The question is which of 16 crystals that contain oxygen has a mean nearest-neighbour distance of 1.6112 Å, within 0.0200 Å. I calculated the mean nearest-neighbour distance for one candidate at a time, with rigid-ion Morse in LAMMPS 22 Jul 2025. The mean atomic mass is already known for each candidate. Here it is:

| candidate | structure | mean atomic mass (u) |
|---|---|---|
| Ti2MnNiO6 | R3 | 30.5 |
| Ti2GeSnO8 | P3 | 34.6 |
| Al2NiO4 | spinel | 25.2 |
| ZrSiO4 | P2_12_12 | 30.6 |
| Mg4ZrGeO8 | I-4 | 27.8 |
| TiSi3O8 | P2/m | 21.7 |
| SiO2 | Fddd | 20.0 |
| Mg3SiO5 | R3m | 20.1 |
| BaSrZrO4 | Cmcm | 54.3 |
| SrAl2SnO6 | Imm2 | 35.6 |
| Mg4CoO5 | Immm | 23.6 |
| SrLi2SiO4 | P3_121 | 24.2 |
| Mg3Zn5O8 | Cm | 33.0 |
| Sr3ZrTi2O9 | Cmmm | 39.6 |
| Si2GeO6 | C222 | 25.0 |
| Li2ZnSiGeO6 | P2 | 25.1 |

For crystals that contain oxygen, earlier results link the two properties. Those with a higher mean atomic mass mostly have a larger mean nearest-neighbour distance. I picked candidates on that basis. I started with Mg4ZrGeO8, which gives 1.8806 Å. The result is above the target. I moved to a crystal with a lower mean atomic mass, Mg3SiO5 with 20.1 u. It comes out at 1.7998 Å. The value is too high. Next came SiO2, with a lower mean atomic mass of 20.0 u. That gives 1.5992 Å. That matches the target of 1.6112 Å. The search ends with this crystal, after three runs.